We want to find the pressure at which the Young's modulus of Al (fcc) reaches 112.27 GPa, within 3.00 GPa. To answer this, we run PBE calculations in VASP 6.6.1. The settings open to us are limited to 0, 2.5, 5 and 10 GPa, so only these can be considered.

We begin at 0 GPa, which gives 85.45 GPa.

Since the first run sat at an extreme setting and gave too low a value, only one direction is left to search. The next run used 2.5 GPa. It gave 98.70 GPa.

A linear estimate from the last two runs points to about 5.1 GPa. The nearest setting we can use is 5 GPa, and it gives 111.62 GPa.

This is within the tolerance, so the search ends here.

All runs described above are summarised in the next table, in the order in which they were made.

| pressure (GPa) | Young's modulus (GPa) |
|---|---|
| 0 | 85.45 |
| 2.5 | 98.70 |
| 5 | 111.62 |